At what pressure does the density of SnS2 (P6_3mc) reach 4.755 g/cm³, to within 0.030 g/cm³? This question is addressed here by calculations with MACE-MPA-0+D3(BJ) in MACE. The set of settings at which calculations were possible is limited to 0, 2, 4, 6 and 8 GPa.

The first calculation, at 0 GPa, gives 4.562 g/cm³.

At this stage the result is too low. It is known that pressure raises the density, and the search therefore moves to 2 GPa. This setting gives 4.761 g/cm³.

Since this agrees with the target of 4.755 g/cm³ to within the tolerance, the search concludes after two runs.

The runs, when interpolated, suggest that the value would equal 4.755 g/cm³ exactly at about 1.94 GPa.